**Finding the pressure at which La2HfPbO6 (R-3) reaches a given minimum direct gap**

The task is to determine at which pressure the minimum direct gap of La2HfPbO6 (R-3) comes to 2.87 eV within 0.01 eV. Each run is an r2SCAN calculation in the unnamed plane-wave code. The setting cannot be varied freely here, because results can be obtained at 0, 1.5, 3 and 6 GPa and at no other values.

Our first run is made at 3 GPa, and it gives 2.80 eV.
This is too low, and a single run does not tell us which way to go, so we make a second run at 1.5 GPa. It gives 2.87 eV.
That is close enough to 2.87 eV to meet the tolerance, and the search is therefore finished.